**Matching the band gap of BaO (rock salt) to a target value through the thickness of a film with (001) faces**

At which thickness of a film with (001) faces does the band gap of BaO (rock salt) come to 2.422 eV, within 0.010 eV? This is determined with r2SCAN in the unnamed code. Calculations are available for 5.5, 8.2, 11 and 13.7 Å only.

A first run at 5.5 Å gives 2.240 eV. Since the value at the extreme setting was already too low, the search is limited to the settings on one side. 11 Å is tried next and gives 2.464 eV. The results at 5.5 Å and 11 Å enclose the target. A run at 8.2 Å, between these settings, gives 2.417 eV. This result lies within the tolerance, so no further runs are made.